**Finding the biaxial strain in the (0001) plane that gives Co3IrSi4 (R3) a chosen mean nearest-neighbour distance**

For Co3IrSi4 (R3), we search for the biaxial strain in the (0001) plane that brings the mean nearest-neighbour distance to 2.3161 Å, accepting any result within 0.0010 Å. All runs use MACE-MPA-0 in MACE. Runs are available at -3, -2, -1 and 0 % and at no other settings.

The first run, at 0 %, gives 2.3375 Å. The value obtained so far is too high. Since stretching a crystal usually moves its atoms apart, the next run uses −1 %, which gives 2.3359 Å.

The result moved the right way but is still short of the target, so we go on to −2 %, which gives 2.3260 Å. Fitting a straight line through the last two runs, we expect the target near −3.0 %. The closest setting available is −3 %, and there the result is 2.3160 Å. With this result inside the tolerance, we stop after four runs.